To find the share of Sb replaced by As at which GaSb (zinc blende) attains a density of 5.137 g/cm³, within 0.008 g/cm³, we performed a series of PBE calculations with VASP. Since runs are possible only at 0, 25, 50 and 75 %, the answer is restricted to these values.

An initial calculation at 50 % yields 5.204 g/cm³. The value is above the target, but a single point cannot reveal which way to move, so a further calculation at 75 % was performed. It gives 5.138 g/cm³. This is close enough to the target of 5.137 g/cm³ to fall within the tolerance, which ended the search.